Here we search for the biaxial strain in the (0001) plane at which the volume per atom of SiGe (P3m1) equals 21.837 Å³ to within 0.080 Å³, using PET-OMAD-S in UPET. We can only run the calculation at 0, +1.2, +2.4 and +3.6 %.

We start at 0 %, which gives 21.246 Å³.
The value so far is too low. Since stretching a crystal usually gives it more volume, the next setting to try is +1.2 %, which gave 21.633 Å³.
The last step went the right way but not far enough, so we go further, to +2.4 %. That gives 22.027 Å³.
Neither +1.2 % nor +2.4 % gets within the tolerance of the target, although 21.837 Å³ sits between their results and the two settings are neighbours. The closer result belongs to +2.4 %, at 22.027 Å³. Drawing a straight line between the two results, the target would be reached at about +1.8 %.